## Setting the band gap of BeTe (zinc blende) by means of the pressure

This section determines the pressure at which BeTe (zinc blende) has a band gap of 1.50 eV, to within 0.04 eV, using LDA calculations in the unnamed plane-wave code. I could run the calculations only at the following settings: -2, -1, 0, 2.1, 4.5, 9, 15, 22.5 and 30 GPa.

At 0 GPa, the first calculation yielded 1.79 eV.

The value was too high. Since one run alone does not indicate the direction, a second run followed at 4.5 GPa, giving 1.63 eV.

According to a linear estimate, the target lies at about 8.2 GPa. The run at 9 GPa, as close to this as the settings allow, gave 1.49 eV.

Since this value lies within the tolerance, no further runs were needed, and the search took three runs in total.